We look for a crystal among 14 crystals of space group R3m that contain sulfur whose transverse speed of sound is 2.834 km/s, to within 0.070 km/s. Each candidate is calculated separately with PBE, using the unnamed plane-wave code. For every candidate, the mean atomic mass is known beforehand. It is given in the following table.

| candidate | mean atomic mass (u) |
|---|---|
| ZnBe3Te2S2 | 51.5 |
| Sn4Se7S | 88.3 |
| MgZn4S5 | 44.6 |
| MgZn2Cd2S5 | 54.0 |
| Sn4SeS7 | 64.9 |
| ZnCd3Se3S | 83.9 |
| Na3SbSe3S | 57.5 |
| Cd3Hg2Se2S3 | 99.3 |
| ZnBe3Se3S | 45.2 |
| Sn4Te3S5 | 84.8 |
| ZnPbSeS | 95.9 |
| Sn4Se3S5 | 72.7 |
| CuAg3SO | 72.5 |
| Pb4TeSeS2 | 137.4 |

For crystals of space group R3m that contain sulfur, earlier results indicate that the transverse speed of sound is mostly lower when the mean atomic mass is higher. The next candidate is chosen with this in mind.

We begin with Pb4TeSeS2. Result: 1.881 km/s.

We are below the target and go to a lower mean atomic mass: the calculation for Cd3Hg2Se2S3, with a mean atomic mass of 99.3 u, yields 1.619 km/s.

Cd3Hg2Se2S3 does not follow the rule of thumb: its result lies further from the target. This shows that the mean atomic mass is not all that matters. The search continues. We are below the target and go to a lower mean atomic mass: the calculation for Na3SbSe3S, with a mean atomic mass of 57.5 u, yields 1.309 km/s.

The result for Na3SbSe3S moved away from the target, against the rule of thumb. So the mean atomic mass is not all that counts. We continue the search. Since we are below the target, we move to a lower mean atomic mass. MgZn4S5, at 44.6 u, gives 2.847 km/s.

The search is complete: this is the crystal we were after, found after four runs.